We look for the strain along [100] under uniaxial stress that brings the volume per atom of CuS (P4_2/mmc) to 18.101 Å³, to within 0.020 Å³, calculating with MACE-MPA-0 in MACE 0.3.16. Calculations were possible only at -1.6, -0.8, 0, +0.8 and +1.6 %.

The search begins at 0 %, with a result of 18.034 Å³. The value so far is too low. Since stretching a crystal usually gives it more volume, the next setting should lie on the side that corrects this, so we try +1.6 %, which gives 18.196 Å³.

A straight line through the last two runs reaches the target at about +0.66 %. The nearest available setting is +0.8 %, which gives 18.110 Å³. The result is within the tolerance, so the search is complete after three runs in total.